### Finding the biaxial strain in the (0001) plane that gives WMo3Te6Se2 (P3m1) a chosen in-plane stress

Target: an in-plane stress of -1.909 GPa for WMo3Te6Se2 (P3m1), within 0.400 GPa. The setting to vary is the biaxial strain in the (0001) plane. All runs use r2SCAN+rVV10 in VASP 6.6.1. The search is limited to -2.4, -1.2, +1.2 and +2.4 %. Runs cannot be made at any other setting.

The first run is at -2.4 %. It gives -4.462 GPa. The value so far is too low. It is known that more stretching needs more tensile stress. The next setting is therefore +1.2 %. It gives 1.950 GPa.

The last two runs define a straight line. It meets the target near -1.0 %. The run is made at -1.2 %, the nearest setting, and gives -2.139 GPa. The result meets the target of -1.909 GPa within the tolerance. The search stops after three runs.